In this part I wanted to find out at which biaxial strain in the (10-10) plane the in-plane stress of LiAg2H6 (P321) reaches 2.8 GPa, within 0.3 GPa. To answer this I ran calculations with LDA in SIESTA 5.4.2. Runs were possible only at -3, -1.5, +1.5 and +3 %, so I had to choose from these values.

I started at −3 % and got −3.1 GPa. Because more stretching needs more tensile stress, and my value was too low, I tried +1.5 % next and obtained 1.4 GPa. A straight line through the last two runs reaches the target at about +2.9 %. The nearest setting I could use was +3 %, and it gave 2.6 GPa. Since this lies within the tolerance, I took it as the final result and stopped.